We want the biaxial strain in the (0001) plane at which WSe2 (P6_3/mmc) has a density of 9.64 g/cm³, with a tolerance of 0.02 g/cm³. Each run is a PBE+D3(BJ) calculation in VASP 6.6.1. Only the following settings can be used in a run: -1.6, -0.8, 0, +0.8 and +1.6 %.

Run 1 is at +1.6 % and gives 9.28 g/cm³.

The next run uses +0.8 % and gives 9.40 g/cm³. This choice follows from two facts: the value so far is too low, and stretching a crystal usually lowers its density.

The linear estimate from the last two runs is about -0.80 %. At -0.8 %, the nearest available setting, the result is 9.64 g/cm³.

The result meets the target of 9.64 g/cm³ within the tolerance. The search stops here.